The band gap we want: a search through crystals of space group C2

The task is to find, among 11 crystals of space group C2, one whose band gap is 2.2 eV, within 0.2 eV. I calculate candidates one by one with PBE in ABINIT 10.8.3. Before these calculations, PBEsol serves to relax the crystal structures.

For each candidate, the mean atomic mass is already known. The table gives it.

```
candidate   mean atomic mass (u)
AlAgAs2P2                  57.77
Ti2GaSeS2                  51.42
Si3CO8                     18.69
In2B3N5                    33.21
TiSi2O6                    22.23
SiC3O8                     16.01
SnC3O8                     23.56
Si2SnO6                    30.10
Si3TeO8                    28.32
Hg6TeSe3S2                136.01
LaYNb2O8                   45.13
```

Among crystals of space group C2, a higher mean atomic mass mostly goes with a smaller band gap, according to earlier results. That guides which candidate I try.

1. The first candidate is Si2SnO6, with a band gap of 3.4 eV.
2. That is too high, so I take a crystal with a higher mean atomic mass next: Ti2GaSeS2, whose mean atomic mass is 51.42 u. It gives 0.0 eV.
3. The linear estimate from the last two results points to a mean atomic mass of about 37.62 u. In2B3N5 is nearest among those left, with 33.21 u, and comes out at 2.1 eV.

This meets the target 2.2 eV within the tolerance, and the search ends with this crystal.